## The maximum zone-centre phonon frequency without LO shift of ZrTe2 (CdI2 type) as a function of biaxial strain in the (0001) plane: locating a target value

Using PBE+D3(BJ) in VASP, we search for the biaxial strain in the (0001) plane at which the maximum zone-centre phonon frequency without LO shift of ZrTe2 (CdI2 type) equals 224.6 cm⁻¹, give or take 0.6 cm⁻¹. Calculations are available only at 0, +1, +2 and +3 %, so the answer has to be one of these settings.

At +1 %, the starting point, the result is 220.7 cm⁻¹.

We are below the target, but one result is not enough to fix the direction. A run at +2 % gives 216.7 cm⁻¹.

From a straight line through the two latest points, the target should lie at roughly 0.0 %. A run at 0 %, the nearest setting to this, yields 224.4 cm⁻¹.

The result is therefore acceptable and no further runs are needed.